Finding the pressure at which Zr3HfO8 (R-3m) reaches a target volume per atom

The volume per atom of Zr3HfO8 (R-3m) depends on the pressure. Runs with PBEsol in VASP 6.6.1 are used to find where it comes to 10.401 Å³, within 0.030 Å³. Runs can only be done at 0, 5, 10 and 20 GPa. Nothing in between is available.

A first run at 0 GPa gives a value of 10.767 Å³.

So far the result is too high. It is known that pressure lowers the volume per atom. This points to 5 GPa as the next setting, and it gives 10.569 Å³.

Joining the last two results by a straight line gives about 9.2 GPa for the target. At 10 GPa, the nearest setting, the result is 10.388 Å³.

This lies within the tolerance, and the search ends.